The in-plane stress of Si3Sn (P-4m2) is to be brought to −2.438 GPa, within 0.200 GPa, by choosing the biaxial strain in the (001) plane. Each run is an r2SCAN calculation in the unnamed code. The runs are restricted to -1.6, -0.8, +0.8 and +1.6 %, and no other settings are available.

Run 1 at +1.6 %: 2.158 GPa. At present the value is too high. It is known that more stretching needs more tensile stress, so the search moves to −0.8 %. This gives −1.169 GPa. A straight line through the two latest results meets the target near −1.72 %, so the next run is at −1.6 %: −2.405 GPa. That is close enough to the target, so we stop here.